Looking through crystals of space group P1 for the target formation energy

This search covers 11 crystals of space group P1. The aim is a formation energy of -2.3581 eV/atom, within 0.1000 eV/atom, calculated with MACE-MPA-0 in MACE, one crystal after another.

Earlier calculations give the mean nearest-neighbour distance for each candidate, listed in the table below.

```
candidate    mean nearest-neighbour distance (Å)
ZrHf2Ge3N8                                1.9013
ZrHfTi2O8                                 1.9265
Cu4SiGeS6                                 2.2185
Sc2AlIn3N6                                2.0325
HfSi4Ge3O16                               1.6794
Sc2TaNbO8                                 1.9569
GaIn5As4N2                                2.2831
GeO2                                      1.7630
SiGeO4                                    1.6729
ZrSi2GeN4O2                               1.7267
Mg3ZnHg2Se6                               2.5732
```

Earlier results for crystals of space group P1 show that those with a larger mean nearest-neighbour distance mostly have a higher formation energy. This guides the choice of candidates.

We begin the search at GeO2, which yields -1.7639 eV/atom.

Too high. We pick SiGeO4 with a smaller mean nearest-neighbour distance of 1.6729 Å and obtain -2.3818 eV/atom.

This is the crystal we want, and the search ends.